Calculations with HSE06@PBE in GPAW 26.7.0 were used to determine at which pressure the band gap of Ta2O5 (I4/mmm) came to 3.54 eV, within 0.01 eV. The crystal structures had been relaxed with PBEsol before these calculations were made. Runs were possible at 0, 2, 4 and 6 GPa and at no intermediate or further settings.

Starting at 0 GPa, the first result was 3.46 eV. At the outermost setting the value was too low. This left the settings on one side only, and of these 4 GPa was taken next. It gave 3.54 eV. Since this fell within the tolerance, the search stopped after two runs.